The question is which of 10 crystals of space group P-1 has a formation energy of -0.55 eV/atom, within 0.08 eV/atom. The formation energy is calculated for one candidate at a time with PET-MAD-S 1.6 in UPET.

Already known for each candidate is the mean atomic mass, as listed here:

| candidate | mean atomic mass (u) |
|---|---|
| AgSiF6 | 31.24 |
| AlAgPt2F12 | 47.06 |
| AlCuPt2F12 | 44.29 |
| CsKAs2F12 | 34.36 |
| HfPt8Mo | 183.51 |
| AlAuPt2F12 | 52.63 |
| AgGeF6 | 36.81 |
| Ca4ZrHf3Te12 | 115.91 |
| YW6P4Cl4 | 97.18 |
| TaNbMo2As4 | 95.68 |

Earlier results for crystals of space group P-1 indicate that those with a higher mean atomic mass mostly have a higher formation energy, and the choice was guided by this.

AgGeF6 was calculated first and gives -2.12 eV/atom. This is too low, so a crystal with a higher mean atomic mass is taken next: Ca4ZrHf3Te12, with a mean atomic mass of 115.91 u. It gives -1.28 eV/atom. The value is too low. A candidate with a higher mean atomic mass, HfPt8Mo at 183.51 u, was calculated next and yields -0.55 eV/atom. The result lies within tolerance, so this is the crystal being searched for.